**Search over pressure for a wanted density in CaO (rock salt)**

Runs with TPSS in VASP 6.6.1 are to find the pressure at which the density of CaO (rock salt) is 3.458 g/cm³, within 0.020 g/cm³. Settings other than 0, 3, 6 and 9 GPa cannot be run.

At 0 GPa the result is 3.326 g/cm³.

Pressure raises the density. With the value too low, this points to 6 GPa, which gives 3.491 g/cm³.

The results at 0 GPa and 6 GPa straddle the target. 3 GPa lies between and gives 3.412 g/cm³.

Between 3 GPa and 6 GPa the result crosses the target of 3.458 g/cm³, but both miss the tolerance, and there is no setting between them. Best result: 3.491 g/cm³, for 6 GPa. A straight line between the two reaches the target near 4.7 GPa.